Finding the pressure that gives PtIrGe2 (Pmn2_1) the wanted density

My target is a density of 13.98 g/cm³ for PtIrGe2 (Pmn2_1), with a tolerance of 0.05 g/cm³. I vary the pressure and calculate each setting with PET-OMat-S in UPET 0.3.1. Runs are possible only at 0, 3, 6, 9 and 12 GPa, so the answer has to come from these settings.

My first calculation was at 0 GPa. The result is 13.51 g/cm³. The value so far was too low. Since pressure raises the density, I moved to 6 GPa, on the side this points to, and obtained 13.99 g/cm³. This is within the tolerance, so I stopped the search after two runs. To reach exactly 13.98 g/cm³, the interpolated setting would be about 5.88 GPa.